**Finding a crystal with a set volume per atom among crystals that contain indium**

The question is which of 12 crystals that contain indium reaches a volume per atom of 9.4 Å³, within 0.7 Å³. We answer it by calculating one candidate after the other with PBE in CP2K.

For every candidate the mean atomic mass is known beforehand, and we list it below.

```
candidate,structure,mean atomic mass (u)
LiGaInPt,F-43m,96.6
Al2GaInO6,R3,33.5
In4AsN3,P3m1,72.0
ScGa3In4N8,Pm,51.6
InAlN2,P-6m2,42.5
YAlInN3,I4mm,45.5
Ga5InAs5N,P3m1,71.0
Li2TaNb3In2N8,C222,51.0
Rb2InAuI6,P4/mmm,124.4
InB2N3,P3m1,29.7
In3As2P,Imm2,87.5
In2PCl,R-3m,74.0
```

For crystals that contain indium, earlier results suggest that mean atomic mass and volume per atom mostly rise together. A candidate with a higher mean atomic mass is therefore likely to have a larger volume per atom, and we choose accordingly.

Our first candidate, In3As2P, has a volume per atom of 28.8 Å³.

This is too high, so we turn to a crystal with a lower mean atomic mass: Al2GaInO6, whose mean atomic mass is 33.5 u. It gives 10.2 Å³.

A straight line through the last two results puts the target at a mean atomic mass of about 31.2 u. Among the crystals left, InB2N3 comes nearest, with 29.7 u, and it gives 9.0 Å³.

This is the crystal we were looking for, and the search ends here after three runs.